The question addressed here is which biaxial strain in the (110) plane gives ScAlN2 (P4/mmm) an in-plane stress of −4.38 GPa, to within 0.80 GPa. Runs are carried out with PBEsol in VASP 6.6.1. The set of permitted settings is limited to -1.6, -0.8, +0.8 and +1.6 %, and any run must use one of these.

At +1.6 %, the starting point, the result is 6.78 GPa. It is known that more stretching needs more tensile stress. With the present value too high, the search therefore moves to +0.8 %, which returns 3.57 GPa.

The step helped but fell short, and so −1.6 %, beyond it, is tried next. It gives −8.34 GPa. A straight line through the last two runs reaches the target at about −0.80 %. The nearest available setting is −0.8 %, which gives −3.95 GPa. This falls within tolerance, so the search is complete after four runs.